## Determination of the strain along [100] under uniaxial stress that gave CsGeI2Br (Pmmm) the wanted uniaxial stress

The objective was a uniaxial stress of -0.55 GPa (tolerance 0.05 GPa) for CsGeI2Br (Pmmm), adjusted through the strain along [100] under uniaxial stress. Runs were done in UPET with PET-MAD-S 1.6. The calculations could be set up at -2, -1, +1 and +2 % and at no other settings.

At +2 %, the initial run yielded 0.48 GPa. The last result was too high. The next setting, +1 %, was chosen on the side indicated by the fact that more stretching needs more tensile stress. It gave 0.24 GPa. By linear estimate from the two latest runs, the target lay near -2.3 %. The next run used -2 % and gave -0.55 GPa. This was within the tolerance, and the search ended after three runs.